## Crystals of space group P3m1 that contain nitrogen: search for a given density of states near the Fermi level

We searched 15 crystals of space group P3m1 that contain nitrogen for one with a density of states near the Fermi level of 0.43 states/eV per atom (within 0.01 states/eV per atom). Candidates were calculated one after another with LDA in Quantum ESPRESSO 7.5.

Values of volume per atom for all candidates were available from earlier calculations:

```
candidate	volume per atom (Å³)
HfTiWN3	9.997
Ga3As2N	18.211
AlBSbN	14.102
B2SbN	11.508
Ga3AsPN	17.372
In3AsPN	22.016
HfMoN	13.190
GaIn2AsN2	17.100
TaNbN	13.076
AlGa3SbN3	14.438
ZrHfAlN3	10.349
HfTiTaN3	10.183
Al3Sb2N	21.518
HfMoCN	10.729
ZrHfSiN3	10.044
```

Among crystals of space group P3m1 that contain nitrogen, a larger volume per atom had mostly gone with a lower density of states near the Fermi level in earlier results, and we chose candidates accordingly. We started with AlBSbN, which gave 0.10 states/eV per atom. This was too low, so a crystal with a smaller volume per atom came next: HfTiWN3, whose volume per atom is 9.997 Å³. It gave 0.43 states/eV per atom. The result was within the tolerance, and the search ended with this crystal.